### Which of the crystals that contain nickel reaches a given formation energy

Which of 11 crystals that contain nickel has a formation energy of -2.007 eV/atom, within 0.020 eV/atom? This is answered by calculating the formation energy of one candidate at a time, with r2SCAN in VASP 6.6.1. For each candidate, the mean nearest-neighbour distance is already known from previous calculations. These values are listed below.

\begin{tabular}{lr}
\hline
candidate & mean nearest-neighbour distance (Å) \\
\hline
AlNiAgPt (Pmmm) & 2.6370 \\
Al3NiCuRh (Cmcm) & 2.4633 \\
In2Ni3Au (P6/mmm) & 2.5934 \\
Ni4WMo3S16 (C2) & 2.2929 \\
NaNi4Sb12 (Im-3) & 2.6354 \\
ZrHfNi8As4 (Cmmm) & 2.3973 \\
VNiO3 (Cmcm) & 1.8216 \\
NiPd (WC type) & 2.5954 \\
Ni2Ru5Si2Ge2 (P3m1) & 2.4547 \\
NiS (rock salt) & 2.3528 \\
Ni3PdIr2Si3 (Amm2) & 2.3090 \\
\hline
\end{tabular}

Within crystals that contain nickel, previous results show a link between the two properties: a larger mean nearest-neighbour distance mostly means a higher formation energy. The next candidate is chosen with this in mind.

1. For the first candidate, ZrHfNi8As4, the calculation gives -0.556 eV/atom.
2. To bring the result down, the search picks a crystal with a smaller mean nearest-neighbour distance: VNiO3 (1.8216 Å). It gives -2.021 eV/atom.

This is the crystal that was looked for, found after two runs.